Question: which of 9 crystals of three elements has a shear modulus of 86.0 GPa, within 2.0 GPa? The shear modulus is calculated with PET-MAD-S 1.6 in UPET 0.3.1, one candidate at a time. Known mean nearest-neighbour distances of the candidates, from earlier calculations:

```json
[
  {"candidate": "Si8Ge7C", "structure": "Pm", "mean nearest-neighbour distance (Å)": 2.2622},
  {"candidate": "AlCuPt2", "structure": "I-4m2", "mean nearest-neighbour distance (Å)": 2.6401},
  {"candidate": "NbMoC2", "structure": "P4/mmm", "mean nearest-neighbour distance (Å)": 2.2124},
  {"candidate": "KBeSb", "structure": "P6_3/mmc", "mean nearest-neighbour distance (Å)": 2.8317},
  {"candidate": "SnSeS", "structure": "Imma", "mean nearest-neighbour distance (Å)": 2.6310},
  {"candidate": "HfTiS4", "structure": "Pc", "mean nearest-neighbour distance (Å)": 2.4465},
  {"candidate": "PdIrGe", "structure": "P4/nmm", "mean nearest-neighbour distance (Å)": 2.4005},
  {"candidate": "MgZr2Hf", "structure": "Pmm2", "mean nearest-neighbour distance (Å)": 3.1380},
  {"candidate": "Cd6Te5S", "structure": "P-4m2", "mean nearest-neighbour distance (Å)": 2.7734}
]
```

For crystals of three elements, a larger mean nearest-neighbour distance has mostly gone with a lower shear modulus in earlier results, and the choice follows this.

1. The first candidate is NbMoC2. Its shear modulus comes out as 120.9 GPa.
2. The result is above the target. A larger mean nearest-neighbour distance is needed, so HfTiS4 (2.4465 Å) comes next and gives 45.5 GPa.
3. Linear estimate from the last two results: mean nearest-neighbour distance about 2.3208 Å. The nearest remaining candidate, Si8Ge7C at 2.2622 Å, gives 53.2 GPa.

All three runs are done, and none gives the wanted crystal. By the search rule and the results, its mean nearest-neighbour distance should be between 2.2124 Å and 2.2622 Å, but no untried candidate falls there. The closest result was 53.2 GPa, for Si8Ge7C.